In this exercise, the pressure is varied until the lattice parameter a of Rb2Te (P6_3/mmc) lies within 0.02 Å of 5.64 Å. The lattice parameter a is calculated with LDA in GPAW. For this exercise, the available settings are limited to 0, 1.5, 3, 4.5 and 6 GPa.

The search begins at 6 GPa, which gives 5.58 Å.

So far the result is too low, and it is known that pressure usually shortens the lattice parameters. The search therefore continues with 4.5 GPa and obtains 5.65 Å.

With this, the result is within the tolerance and we stop after two runs.